# Finding the biaxial strain in the (001) plane that gives C (diamond) a target band gap

For C (diamond), we look for the biaxial strain in the (001) plane that gives a band gap of 4.033 eV within 0.010 eV, using PBEsol calculations in Quantum ESPRESSO. The setup permits runs at -2.25, -1.5, -0.75 and 0 %. No intermediate or further settings enter the calculation.

Starting at -0.75 %, we find 3.945 eV. The result falls short of the target. We test 0 % to learn which way the value moves and get 4.039 eV. This is close enough to the target of 4.033 eV, and the protocol ends after two runs.